### Which of the crystals of space group P-3m1 has the maximum zone-centre phonon frequency without LO shift I need

I looked for a crystal among 15 crystals of space group P-3m1 with a maximum zone-centre phonon frequency without LO shift of 639 cm⁻¹, give or take 20 cm⁻¹. Each candidate was calculated in turn with SevenNet-0 in SevenNet 0.13.0.

For each candidate, the bulk modulus from earlier calculations is as follows.

```json
[
  {"candidate": "CoAu5Sn6", "bulk modulus (GPa)": 77.3},
  {"candidate": "Al6CoNi2", "bulk modulus (GPa)": 130.2},
  {"candidate": "BaSr2Nb3O9", "bulk modulus (GPa)": 170.6},
  {"candidate": "AlMo4P2C", "bulk modulus (GPa)": 203.1},
  {"candidate": "Li5Al4", "bulk modulus (GPa)": 38.8},
  {"candidate": "HfTi2N3", "bulk modulus (GPa)": 277.6},
  {"candidate": "LuYO3", "bulk modulus (GPa)": 153.7},
  {"candidate": "ScGaCu2O4", "bulk modulus (GPa)": 136.2},
  {"candidate": "ScAl2InO6", "bulk modulus (GPa)": 186.5},
  {"candidate": "LaYAl2O6", "bulk modulus (GPa)": 157.3},
  {"candidate": "GaMo4P2C", "bulk modulus (GPa)": 238.8},
  {"candidate": "HfTi2C3", "bulk modulus (GPa)": 253.3},
  {"candidate": "Ce2GdO3", "bulk modulus (GPa)": 166.3},
  {"candidate": "Mg3P2", "bulk modulus (GPa)": 67.5},
  {"candidate": "ScGaAu2S4", "bulk modulus (GPa)": 54.3}
]
```

The choice follows a trend seen earlier among crystals of space group P-3m1, where a higher bulk modulus mostly goes with a higher maximum zone-centre phonon frequency without LO shift.

I began with Ce2GdO3 and got 394 cm⁻¹.

To bring the value up I chose GaMo4P2C, with a higher bulk modulus (238.8 GPa). It gives 585 cm⁻¹.

By a straight line through the two latest results, the target lies near a bulk modulus of 259.3 GPa. So next is HfTi2C3, at 253.3 GPa: 638 cm⁻¹.

This crystal fits the target within the tolerance, and I stopped the search after three runs.